The question is which of 11 gold-doped crystals that contain silver has a substitution energy of -0.59 eV, within 0.04 eV. The substitution energy is calculated for one candidate at a time, with PET-OMAD-S in UPET. We already have the distance to the site's neighbours of each candidate from earlier calculations. The values are as follows.

```
candidate  crystal structure                                                               defect  mean distance to neighbours (Å)
Y2CoAgSb2                R3m                                           Au-doped, cell of 24 atoms                            2.876
LaZnAgAs2               P3m1                                           Au-doped, cell of 30 atoms                            2.627
Mg2AgPd                 Cmmm  Au-doped, +1.2% biaxial strain in the (110) plane, cell of 32 atoms                            3.038
Na3In2Ag               Fd-3m                                           Au-doped, cell of 24 atoms                            2.902
InCu2Ag3               P-6m2                                           Au-doped, cell of 24 atoms                            2.881
Ag                       fcc                                           Au-doped, cell of 27 atoms                            2.867
Ag5Pb2O6               P-31m                                           Au-doped, cell of 26 atoms                            2.324
AgW4                  I4/mmm                                           Au-doped, cell of 25 atoms                            2.956
InAg3             Cu3Au type                                           Au-doped, cell of 32 atoms                            2.931
Ag2SiTe3              Cmc2_1                                           Au-doped, cell of 36 atoms                            2.718
Mg2Cd3Ag3              P-6m2                                           Au-doped, cell of 24 atoms                            2.924
```

Earlier results for gold-doped crystals that contain silver help here. In them, distance to the site's neighbours and substitution energy mostly move in opposite directions. The choice of candidate follows from this. The first crystal tried is Au-doped Ag2SiTe3. The result is 0.22 eV. The result is too high. The search moves to a larger distance to the site's neighbours. The next candidate is Au-doped AgW4, at 2.956 Å. It yields -0.87 eV. Drawing a straight line through the two latest results gives a distance to the site's neighbours of about 2.895 Å. The nearest candidate left is Au-doped Na3In2Ag, with a distance to the site's neighbours of 2.902 Å. Its result is -0.55 eV. The value meets the target of -0.59 eV. The search ends with this crystal.